For GaInP2 (P-4m2) I look for the share of P replaced by As that brings the density to 5.139 g/cm³, give or take 0.050 g/cm³, using PBEsol in VASP. My calculations are restricted to 0, 25, 50, 75 and 100 %, so the answer has to come from those runs.

The first setting I try is 100 %. Result: 5.467 g/cm³. Result of the first run too high, and that run used the extreme setting at its end of the range. So I can only move one way. 50 % gives 5.036 g/cm³. Since the target falls between 50 % and 100 %, the next run is at 75 %, which gives 5.264 g/cm³. Search finished with no setting inside the tolerance. 50 % and 75 % sit next to each other and their results enclose 5.139 g/cm³. The better of the two is 50 %, giving 5.036 g/cm³. A straight line through both results crosses 5.139 g/cm³ at about 61 %.